# A search over the thickness of a film with (110) faces for a target density of states near the Fermi level of TaWMo (I4mm)

Calculations with PBEsol in VASP 6.6.1 are used to find a thickness of a film with (110) faces for TaWMo (I4mm). At that setting, the density of states near the Fermi level should equal 1.4 states/eV per atom within 0.1 states/eV per atom. The choice of setting is limited. A run can be made at 4.5, 6.7, 9 and 11.2 Å only.

We begin at 11.2 Å. The result is 0.7 states/eV per atom. The value from the first run is too low. That run used the outermost setting, so nothing lies further in that direction. We therefore turn to 6.7 Å, and obtain 1.0 states/eV per atom. The step was in the right direction but too small. The next setting is 4.5 Å. There the value is 1.3 states/eV per atom. This is within the tolerance. No further run is needed.

The following table summarises the runs. The order is that in which they were carried out.

```
thickness (Å)  DOS within 0.2 eV of the Fermi level (states/eV per atom)
11.2                                                                 0.7
6.7                                                                  1.0
4.5                                                                  1.3
```